Screening crystals of space group R3m by minimum direct gap

Which of 13 crystals of space group R3m has a minimum direct gap of 0.695 eV, within 0.070 eV? The minimum direct gap is calculated for one candidate at a time with SCAN in VASP. The calculations start from structures that had already been relaxed with PBE+D3(BJ). The candidates and their known mean atomic masses:

| candidate | mean atomic mass (u) |
|---|---|
| GaInSe2 | 85.62 |
| MoS2 | 53.36 |
| MoSeS | 68.99 |
| Bi3SbS6 | 94.11 |
| WSeS | 98.29 |
| Al2SeS | 41.25 |
| ScBiTeSe2 | 107.90 |
| InSe | 96.90 |
| Sc2HgTe2S2 | 87.12 |
| Zr2BrN2Cl | 54.30 |
| Ga2SeS | 62.62 |
| WS2 | 82.65 |
| ScAsTeSe2 | 81.08 |

Earlier results for crystals of space group R3m show that those with a higher mean atomic mass mostly have a smaller minimum direct gap. This guides the choice. WSeS is calculated first and gives 1.889 eV. To bring the value down, the next choice has a higher mean atomic mass: ScBiTeSe2, with 107.90 u, giving 0.658 eV. With this result, the crystal fits the target of 0.695 eV, and no further candidates are needed. The search took two runs.